**Matching of a target maximum atomic spin moment within a set of films that contain nickel**

Calculations with vdW-DF-cx in SIESTA are used to find, among 8 films that contain nickel, a crystal whose maximum atomic spin moment equals 1.9 μB to within 0.1 μB. Only one candidate is calculated at a time. The geometries were not relaxed in these calculations but had been optimized earlier with PBE. The density of states near the Fermi level of each candidate, known from earlier calculations, is listed in the following table.

```
candidate     crystal structure    film  DOS within 0.2 eV of the Fermi level (states/eV per atom)
NiO(001)              rock salt   6.3 Å                                                        1.0
Fe3Ni2(001)                Immm   6.7 Å                                                        1.0
CoNiPt(001)                P2/m  12.8 Å                                                        1.3
NiPd(001)                  Pmmn  21.6 Å                                                        1.7
Ni3Pt2(001)                C2/m   8.4 Å                                                        1.7
FeNi(11-20)             WC type   8.8 Å                                                        1.0
Ni2Pd(11-20)              P-3m1   5.3 Å                                                        2.0
NiPt(11-20)             WC type   8.2 Å                                                        1.7
```

For films that contain nickel, a higher density of states near the Fermi level has been found in earlier results to go mostly with a smaller maximum atomic spin moment, and the selection was guided accordingly.

The search is started with Fe3Ni2(001), which gives 2.6 μB. This result is too high, so a crystal with a higher density of states near the Fermi level is taken next: CoNiPt(001), with a density of states near the Fermi level of 1.3 states/eV per atom. It gives 1.9 μB. As this value lies within the tolerance of the target, the search among the crystals was concluded with this candidate.